For TiSi3O8 (P3m1), we look for the share of Si replaced by Sn that brings the density to 2.41 g/cm³, within 0.05 g/cm³. Each run uses rigid-ion Morse in LAMMPS. The runs are limited to 0, 33.3, 66.7 and 100 %, and nothing in between.

Running first at 0 %, we get 1.95 g/cm³.

Starting at an end of the range, we get a value that is too low. That leaves one direction to search in. 33.3 % comes next and gives 2.29 g/cm³.

The value moves toward the target without reaching it. We step further to 66.7 % and get 2.52 g/cm³.

Between 33.3 % and 66.7 % there is no other setting, and the target of 2.41 g/cm³ lies between their results. Neither is within the tolerance, so we report the closer one, 66.7 %, with 2.52 g/cm³. Linear interpolation puts the target at about 51 %.